Which of 14 crystals of space group C2/m has a transverse speed of sound of 2.584 km/s, to within 0.100 km/s? To answer this, candidates are calculated one after another with SevenNet-0 in SevenNet.

Values of the volume per atom from earlier calculations are listed below for all candidates.

| candidate | volume per atom (Å³) |
|---|---|
| Cu2PtRh | 13.653 |
| Li3Al2GaO6 | 8.592 |
| La2YAlO6 | 13.412 |
| ZrRuPb2O6 | 13.569 |
| Sc6GaInN8 | 11.489 |
| La2YCu3O6 | 17.438 |
| Cu4SiSnO8 | 10.896 |
| Cd2Pb3Se5 | 27.510 |
| YSc6InN8 | 12.120 |
| Co2CuRu | 12.016 |
| HfTi6N7 | 9.941 |
| Zr3TiNb2N6 | 11.534 |
| Zr2Nb3N5 | 11.580 |
| Al8Co3 | 13.372 |

Among crystals of space group C2/m, a larger volume per atom has in earlier results mostly gone with a lower transverse speed of sound, and the selection is guided accordingly.

1. The first calculation, for Cd2Pb3Se5, gives 1.667 km/s.
2. As the result falls short of the target, the next candidate should have a smaller volume per atom. La2YCu3O6, at 17.438 Å³, is chosen and yields 2.193 km/s.
3. The last two results, joined by a straight line, point to a volume per atom of about 9.951 Å³. Calculation for the nearest remaining candidate, HfTi6N7 with 9.941 Å³, returns 4.391 km/s.
4. This is too high, so a crystal with a larger volume per atom is taken next. The choice is Cu2PtRh, with a volume per atom of 13.653 Å³, and it gives 2.082 km/s.
5. According to a linear estimate based on the last two results, the target corresponds to a volume per atom of about 12.846 Å³. Al8Co3, at 13.372 Å³, is the closest candidate remaining and gives 2.529 km/s.

This result matches the target within the tolerance, so the crystal is the one being looked for. The search required five runs.